Among 9 crystals of three elements, we look for one with a band gap of 1.36 eV, within 0.20 eV. Each candidate is calculated in turn, using HSE06 in PySCF. Note for reference: the atomic positions and cells were relaxed with PBEsol before these calculations were run.

For each candidate the mean atomic mass is known in advance, as shown in the following table.

```
candidate                  mean atomic mass (u)
AlBAs2 (P-4m2)                               47
NbAg3S4 (P-43m)                              68
In4SbAs3 (P-43m)                            101
In4SbP3 (P-43m)                              84
HfSnO4 (Cmmm)                                60
SrHfS3 (cubic perovskite)                    72
CsLiTe (P4/nmm)                              89
CdSnAs2 (P-4m2)                              95
TiSiO4 (F-43m)                               23
```

The choice is guided by what earlier results show for crystals of three elements, namely that a higher mean atomic mass mostly comes with a smaller band gap.

The search begins with In4SbAs3, which gives 0.00 eV.

Since this falls short, we choose a candidate with a lower mean atomic mass, namely In4SbP3 (84 u). Its result is 0.56 eV.

A linear estimate based on the last two results suggests a mean atomic mass of about 60 u. We therefore calculate HfSnO4, whose mean atomic mass of 60 u is the nearest remaining, and find 3.84 eV.

The linear estimate from the last two results places the target near a mean atomic mass of 78 u. The closest remaining candidate is SrHfS3, at 72 u, which yields 1.37 eV.

That matches 1.36 eV within the tolerance, so this crystal is the one sought, found after four runs.